# Exercise: screening films that contain germanium for a chosen ionisation energy

The task is to find, among 10 films that contain germanium, a crystal whose ionisation energy is 8.51 eV within 0.04 eV. I run PBEsol in the unnamed code for one candidate after another. Before starting, I list the band gap of the candidates, which earlier calculations have already provided.

```
candidate	crystal structure	film	band gap (eV)
GeSn(11-20)	P3m1	6.5 Å, H-capped	0.8
GeTe(001)	P4/nmm	4.4 Å	0.4
Ge2BiSbTe5(010)	Cm	6.1 Å	0.7
Si2GeC(11-20)	R3m	3.4 Å	0.7
CdGeAs2(110)	–	8 Å, As at the surface	0.6
Ga2GeTe(110)	I-42d	8.4 Å	0.6
Ge3TeSeS(11-20)	P3m1	4.0 Å	1.0
SiGeO4(110)	I4_1md	6.5 Å	3.0
BaAlGeF(101)	P4/nmm	3.9 Å	0.7
Hf2CoCuGe2(11-20)	R3m	4.1 Å	0.2
```

In earlier results for films that contain germanium, the band gap and the ionisation energy mostly rise together: a larger band gap usually means a higher ionisation energy. I let this guide the search.

For Ga2GeTe(110), the first candidate, I get an ionisation energy of 4.62 eV. I need a higher value, so I go to a crystal with a larger band gap. For SiGeO4(110), with 3.0 eV, I get 8.49 eV. That fits 8.51 eV within the tolerance, and the search ends after two runs.